**Finding the strain along [001] under uniaxial stress that gives VCu3S4 (P-43m) a wanted minimum direct gap**

Question: what strain along [001] under uniaxial stress gives VCu3S4 (P-43m) a minimum direct gap of 2.597 eV, within 0.001 eV? Runs at several settings with G0W0@PBEsol in VASP 6.6.1 answer it. The crystal structures were relaxed beforehand with PBEsol, a different method from the one used for these values. Possible runs are restricted to the settings 0, +1.2, +2.4 and +3.6 %.

The first run, at 0 %, gives 2.599 eV.

First run: extreme setting, value too high. Only the settings on one side remain, so +2.4 % comes next. Result: 2.562 eV.

Since the results at 0 % and +2.4 % bracket the target, we try +1.2 %, which lies in between, and get 2.597 eV.

The result falls within the tolerance. No further runs are needed.

Below is the full list of runs, in the same order as they were made.

```
strain (%),minimum direct gap (eV)
0,2.599
2.4,2.562
1.2,2.597
```